The question was which share of Zr replaced by Hf gave Zr3SiO8 (P-43m) a density of 9.40 g/cm³, within 0.20 g/cm³. It was answered with calculations using r2SCAN in VASP. The workflow allowed runs at 0, 16.7, 50, 83.3 and 100 % and at no other settings.

The first run, at 0 %, gave 5.60 g/cm³. The first run sat at one end of the range of settings and fell short of the target. With settings left on one side only, 50 % was chosen next. It gave 7.42 g/cm³. The direction was right but the distance too short, so 83.3 % was tried next and gave 8.67 g/cm³. Continuing in the same direction, the next run was made at 100 %. The result was 9.30 g/cm³. With 9.30 g/cm³ at 100 %, the target was met. In total, four runs were made.